## Search for a target density among crystals that contain germanium

The question is which of 11 crystals that contain germanium has a density within 0.300 g/cm³ of 2.990 g/cm³. PBE calculations in Quantum ESPRESSO are done for one candidate at a time. Each candidate is listed below with its known mean atomic mass.

```
candidate             mean atomic mass (u)
Si3Ge7 (R3m)                          59.3
Cs2GeCl6 (Fm-3m)                      61.2
Mg2Ge (antifluorite)                  40.4
SiGe2 (fluorite)                      57.8
GeSe2 (I-42d)                         76.9
Ti3TaSi3Ge (Pm)                       60.2
Ge3N4 (Fd-3m)                         39.1
RbAgGeF6 (P3m1)                       42.2
Hf4Si3Ge (P2/m)                      108.9
Co2PdGe (Heusler)                     74.2
PdPtSiGe (Pm)                        100.6
```

The choice was guided by earlier results for crystals that contain germanium, in which a higher mean atomic mass mostly comes with a higher density.

Starting with GeSe2, the calculated density is 4.314 g/cm³.

The result is too high, so a crystal with a lower mean atomic mass is chosen next: Cs2GeCl6, with 61.2 u. It gives 3.083 g/cm³.

Since the result agrees with 2.990 g/cm³, this crystal is the one that was looked for.